Our question: which of 11 crystals of space group Pm has a band gap of 0.63 eV, within 0.02 eV? We calculate the band gap for one candidate at a time, with PBE in FLEUR. The crystal structures were relaxed beforehand, with rev-vdW-DF2.

The mean atomic mass needs no new calculation. Here are the known values for all candidates.

| candidate | mean atomic mass (u) |
|---|---|
| Ge3SnSe4 | 81.56 |
| Ge2Sn2Te3Se | 105.56 |
| Sn4SeS3 | 81.25 |
| Ge7SnTe2Se5S | 81.83 |
| MoTeSe | 100.84 |
| Ge4TeSe2S | 76.02 |
| Ge3SnS4 | 58.10 |
| Ge4TeSeS2 | 70.15 |
| Ge8Se7S | 72.87 |
| Ge3SnTe2Se2 | 93.72 |
| Ge7SnTe3Se5 | 87.80 |

Here a rule from crystals of space group Pm helps. As the mean atomic mass goes up, the band gap mostly goes down in these crystals. We choose accordingly.

We start with Ge3SnSe4. The result is 0.58 eV.

With the result below the target, the search moved to Ge4TeSe2S, whose mean atomic mass is lower at 76.02 u, and obtained 0.63 eV.

This crystal meets the target, 0.63 eV, and we stop after two runs.